Calculations with GPAW at the PBE+D3(BJ) level are applied to 9 crystals that contain vanadium, one at a time, to find a crystal whose formation energy is -0.99 eV/atom within 0.02 eV/atom.

For each of the candidates, the volume per atom has already been calculated in earlier work, and these values are collected in the table below.

\begin{tabular}{lr}
\hline
candidate & volume per atom (Å³) \\
\hline
NbVSe2S2 (P3m1) & 18.948 \\
VAlTe2Se2 (Pm) & 22.799 \\
VPtSe4 (P-3m1) & 20.024 \\
NbVW2SeS7 (Pm) & 17.735 \\
ZrV2H2O6 (P-3m1) & 14.638 \\
VMoSe2S2 (P-6m2) & 17.963 \\
VW2MoS8 (Pmm2) & 17.077 \\
VAlAs2I2 (Amm2) & 25.233 \\
VPt3Se8 (P-3m1) & 19.970 \\
\hline
\end{tabular}

Earlier results for crystals that contain vanadium point to a common trend: where the volume per atom is larger, the formation energy is mostly higher as well. This relation guided the choice of candidates.

Beginning with VPtSe4, one obtains a formation energy of -0.47 eV/atom. As the result exceeds the target, the search turns to a crystal with a smaller volume per atom, namely VW2MoS8 (17.077 Å³), and obtains -0.98 eV/atom. This value matches the target of -0.99 eV/atom within the tolerance, so this crystal is the one sought.